### Search among crystals that contain nitrogen for a crystal with a prescribed minimum direct gap

The aim was to identify, among 8 crystals that contain nitrogen, a crystal whose minimum direct gap is 4.3 eV to within 0.1 eV, with each candidate calculated in turn by PBEsol in the unnamed code. Each candidate's mean atomic mass, known in advance, is listed below.

| candidate | structure | mean atomic mass (u) |
|---|---|---|
| LaN | zinc blende | 76.46 |
| AlN | P4_2/mnm | 20.49 |
| GaN | P4_2/mnm | 41.87 |
| Si3N4 | P6_3/m | 20.04 |
| RbVN2 | I-42d | 41.11 |
| Zr3N4 | Fd-3m | 47.10 |
| AlN | rock salt | 20.49 |
| LaMoN3 | R3c | 55.38 |

Since earlier results for crystals that contain nitrogen show that a higher mean atomic mass mostly goes with a smaller minimum direct gap, the candidates are chosen with this in mind.

1. The search starts with LaN, which yields a minimum direct gap of 2.2 eV.
2. The value lies below the target, and the next candidate, LaMoN3, has a lower mean atomic mass of 55.38 u. It yields 1.3 eV.
3. The value for LaMoN3 departs further from the target, against the expected trend, so the mean atomic mass is evidently not the only factor. As the result is too low, AlN (P4_2/mnm) was taken next because of its lower mean atomic mass, 20.49 u, and it gives 3.8 eV.
4. Being too low, this led us to a candidate with a lower mean atomic mass, namely Si3N4 (20.04 u), for which the calculation gives 4.4 eV.

The search therefore ends with this crystal, which is the one that was sought.